This section looks for a crystal among 10 crystals of space group Immm that contain nitrogen whose mean nearest-neighbour distance is 2.137 Å, within 0.006 Å. Candidates are calculated one after another with r2SCAN in VASP.

Known values of mean atomic mass for all candidates are listed here.

```
candidate  mean atomic mass (u)
Zr4Hf3N7                     71
Hf2SeN2                      93
GaIn2N3                      57
Nb3CN2                       53
ZrTi2N3                      38
LuSc2N3                      51
Zr3CN2                       52
Ti3CN2                       31
Y2Al3N5                      33
Hf3CN2                       96
```

Guided by earlier results for crystals of space group Immm that contain nitrogen, the search assumes that a higher mean atomic mass mostly means a larger mean nearest-neighbour distance.

The search begins with Zr3CN2, which gives 2.305 Å. Too high. The search turns to Ti3CN2, whose mean atomic mass of 31 u is lower, and finds 2.124 Å. Following a straight line through the previous two results, a mean atomic mass of about 33 u should hit the target. The candidate nearest to that is Y2Al3N5 (33 u), giving 2.124 Å. Since the value is below the target, a candidate with a higher mean atomic mass is chosen: ZrTi2N3, at 38 u. Its result is 2.136 Å. The search ends here, since this crystal meets the target of 2.137 Å.